The target is a minimum direct gap of 0.23 eV for GaInN2 (Pmn2_1), with a tolerance of 0.01 eV. The setting varied is strain along [010] under uniaxial stress, and each point is calculated with PBE in VASP. Calculations are available only at -2, -1, 0, +1 and +2 %.

The first run, at 0 %, gives 0.31 eV. The value is too high, but a single point gives no direction. At -2 % the result is 0.38 eV. A straight line through the last two runs reaches the target at about +2.3 %. The nearest available setting is +2 %, which gives 0.23 eV. That matches the target of 0.23 eV within the tolerance, and the search stops here.